## Picking, from crystals that contain iron, a crystal with a chosen maximum zone-centre phonon frequency without LO shift

We are given 11 crystals that contain iron and need one with a maximum zone-centre phonon frequency without LO shift of 337.19 cm⁻¹, to within 20.00 cm⁻¹. Candidates are calculated one by one using MACE-MPA-0 in MACE.

Already available for each candidate is its mean atomic mass, as listed here.

<table>
<tr><th>candidate</th><th>structure</th><th>mean atomic mass (u)</th></tr>
<tr><td>FeCu3</td><td>Fm-3m</td><td>61.6</td></tr>
<tr><td>Fe3WSb4</td><td>P2/m</td><td>104.8</td></tr>
<tr><td>MnFe7</td><td>P-6m2</td><td>55.7</td></tr>
<tr><td>La2Al8Fe</td><td>P4/mmm</td><td>50.0</td></tr>
<tr><td>Fe2Co3Pd3</td><td>Pmmm</td><td>76.0</td></tr>
<tr><td>VFeB8</td><td>P2/m</td><td>19.3</td></tr>
<tr><td>VMnFe4</td><td>P-6m2</td><td>54.9</td></tr>
<tr><td>FeCo2Ni4</td><td>R-3m</td><td>58.4</td></tr>
<tr><td>FeCo2NiB4</td><td>Pm</td><td>34.5</td></tr>
<tr><td>Mn2FeSn</td><td>Ama2</td><td>71.1</td></tr>
<tr><td>CaTaFe4</td><td>F-43m</td><td>74.1</td></tr>
</table>

Since earlier results for crystals that contain iron show that a higher mean atomic mass mostly comes with a lower maximum zone-centre phonon frequency without LO shift, the mean atomic mass serves as a guide.

To start, we take Fe2Co3Pd3, which gives 214.68 cm⁻¹.

As the value falls short of the target, the next candidate should have a lower mean atomic mass. This is FeCu3, at 61.6 u, which gives 229.95 cm⁻¹.

To bring the value up, the next candidate has a lower mean atomic mass: La2Al8Fe (50.0 u). It returns 350.16 cm⁻¹.

This is the crystal we were looking for, so the search ends.